## Selecting a crystal by its longitudinal speed of sound from among crystals that contain germanium

Which of 13 crystals that contain germanium has a longitudinal speed of sound of 5.334 km/s, within 0.070 km/s? The longitudinal speed of sound is calculated for one candidate at a time, with PET-OMat-S in UPET.

For all candidates, the mean atomic mass is known in advance:

```
candidate,structure,mean atomic mass (u)
Ni3Pt3SiGe2,Pm,104
Pd2SiGe,P4mm,78
Pt3RuSi3Ge,Pm,105
CdGePN,P3m1,58
Si3Ge4Sn,P-43m,62
Ge3C,C2/m,57
Li4Ga4Si3Ge,P-43m,39
Pd2SiGe,Pmn2_1,78
Pd3PtGe4,Cmc2_1,101
Ni3Pd3SiGe2,Pm,74
Ge3Sn3N8,R3,49
Zn3SiGe2C3S3,P31c,42
TiTaSi2Ge2,C2,72
```

Earlier results for crystals that contain germanium show that those with a higher mean atomic mass mostly have a lower longitudinal speed of sound. This guides the choice of the next candidate.

1. The search opens with Pd2SiGe (Pmn2_1). Its longitudinal speed of sound is 4.861 km/s.
2. Since the value lies below the target, Si3Ge4Sn follows, with its lower mean atomic mass of 62 u. It yields 5.301 km/s.

The result falls within the tolerance, and the search among the crystals stops here after two runs.